### The longitudinal speed of sound of crystals of space group I-42d that contain selenium and the selection of a candidate

In this section, 13 crystals of space group I-42d that contain selenium were searched for one with a longitudinal speed of sound of 3.926 km/s to within 0.070 km/s. The runs were made one after another with PET-OMat-S in UPET 0.3.1.

The mean atomic mass of each candidate was already known and is listed in the following table.

| candidate | mean atomic mass (u) |
|---|---|
| NaGaSe2 | 63 |
| ScCuSe2 | 67 |
| Ga2SiSe | 62 |
| Zn2TeSe | 84 |
| MgZnSe2 | 62 |
| SnSe2 | 92 |
| GaAgSe2 | 84 |
| InCuSe2 | 84 |
| LiGaSe2 | 59 |
| GeSe2 | 77 |
| SiSe2 | 62 |
| LiInSe2 | 70 |
| Hg2SeS | 128 |

Previous results had indicated that, among crystals of space group I-42d that contain selenium, a higher mean atomic mass usually meant a lower longitudinal speed of sound, and candidates were chosen with this in view.

For MgZnSe2, the first candidate, the longitudinal speed of sound was 4.383 km/s.

As the value was above the target, LiInSe2 was calculated next, having a higher mean atomic mass, 70 u. It gave 3.371 km/s.

A linear estimate from the last two results placed the target near a mean atomic mass of 66 u. The closest remaining candidate was ScCuSe2, with 67 u, which gave 3.967 km/s.

The crystal examined last was accordingly the one being looked for.